This entry documents a search for the number of layers at which NiI2 (R-3m) attains an electron affinity of 4.957 eV (tolerance 0.008 eV), using PBE+D3(BJ) in VASP. Calculations are available only at the following settings: 1, 2, 3 and 4 layers.

The run at 4 layers, the first of the series, gives 5.018 eV. The search began at the end of the range of settings. That result exceeded the target, which leaves settings in only one direction. Accordingly, 3 layers followed, with a result of 4.999 eV. The previous step approached the target without reaching it. A run further on, at 2 layers, yields 4.955 eV. This value lies within the tolerance of the target, and the search stops after three runs.